# The number of layers at which HfSe2 (CdI2 type) attains a prescribed electron affinity

At which number of layers does HfSe2 (CdI2 type) reach an electron affinity of 5.239 eV, within 0.007 eV? This is answered with LDA calculations in Quantum ESPRESSO. The geometries used here come from an earlier relaxation with PBE+D3(BJ). Only the settings 1, 2, 3 and 5 layers are available for calculation.

A first calculation at 3 layers gives 5.345 eV.

The result is above the target. A second run at 1 layer is needed to find the direction. It gives 5.239 eV. This is within the tolerance. The search is complete.